Calculations with PBEsol+D3(BJ) in GPAW are made one candidate at a time to find which of 15 crystals that contain aluminium has a band gap of 1.628 eV, within 0.060 eV. The calculations used structures previously relaxed with r2SCAN.

Known values of mean atomic mass for all candidates are given below.

```
candidate            mean atomic mass (u)
AlGa2In3P6 (Cm)                     58.06
AlInAs2 (Cm)                        72.91
Al3In3As5P (Cm)                     69.25
Al2Ga4Sb3N3 (Cm)                    61.68
AlBAs2 (I2_12_12_1)                 46.91
Mg2AlGaAu4 (P-6m2)                 116.65
Al3In3AsP5 (Cm)                     54.60
Sr4Al3GaGe4 (P-6m2)                 65.97
Al2GaB3Sb6 (P3m1)                   73.89
AlGa2P3 (Cm)                        43.23
Al2Tl2SbAsP2 (Pm)                   90.17
Sr4AlGa3Ge4 (P-6m2)                 73.10
Al3SbAs2 (I-4m2)                    58.76
AlAgS2 (R-3m)                       49.74
AlIn2SbP2 (P3m1)                    73.39
```

Earlier results for crystals that contain aluminium show that a higher mean atomic mass mostly comes with a smaller band gap. This trend guides the choice of candidates.

The calculation for Al3In3AsP5, chosen first, gives a band gap of 1.420 eV. The value lies below the target, so AlAgS2, whose mean atomic mass is lower at 49.74 u, is calculated next. It gives 1.631 eV. The result agrees with the target of 1.628 eV within the tolerance. The search ends with this crystal.